The question is which of 11 crystals that contain zirconium has a Young's modulus of 230.33 GPa, within 9.00 GPa. The Young's modulus is calculated with PET-OMat-S in UPET, one candidate at a time.

The following table collects the formation energy of each candidate from earlier calculations.

```
candidate           formation energy (eV/atom)
Zr2VCo3Si3 (Amm2)                        −0.71
ZrTi3Nb2N6 (P3m1)                        −1.48
SrZrSi2 (Amm2)                           −0.43
ZrNbMoC2 (R3m)                           −0.51
Zr3Hf3C2N2 (Pm)                          −1.16
ZrHf2CN2 (C2)                            −1.58
ZrTa2N3 (P-6)                            −1.35
ZrSe (NiAs type)                         −1.30
ZrHfPd2Sn2 (P-4m2)                       −0.76
ZrFe6Ge4 (R-3m)                          −0.25
Zr8N5 (P-4m2)                            −1.44
```

Within crystals that contain zirconium, those with a higher formation energy have mostly shown a lower Young's modulus in earlier results, and the selection follows this rule. First, ZrTi3Nb2N6 is calculated, giving a Young's modulus of 332.70 GPa. The next candidate, Zr3Hf3C2N2, has a higher formation energy of −1.16 eV/atom, chosen because the last result was too high. Its result is 232.18 GPa. This is the crystal sought, and the search ends.